Biaxial strain in the (010) plane as a control on the volume per atom of AlIn3AsP3 (Cm)

Using CHGNet 0.3.0+D3(BJ) in the chgnet package, we look for the biaxial strain in the (010) plane that brings the volume per atom of AlIn3AsP3 (Cm) to 24.46 Å³, allowing a tolerance of 0.02 Å³. It should be kept in mind that the calculations were restricted to -1.2, 0, +1.2 and +2.4 %.

At 0 %, the initial run returns 24.36 Å³.
The current value is too low, and the physics offers a clear guide here: stretching a crystal usually gives it more volume. Following this, the search turns to +2.4 %, where the value is 24.59 Å³.
A linear estimate from the last two results places the target near +1.0 %. We therefore run at +1.2 %, the closest available setting, and obtain 24.46 Å³.
That result is close enough to the target, so no further runs are needed. In total the search took three runs.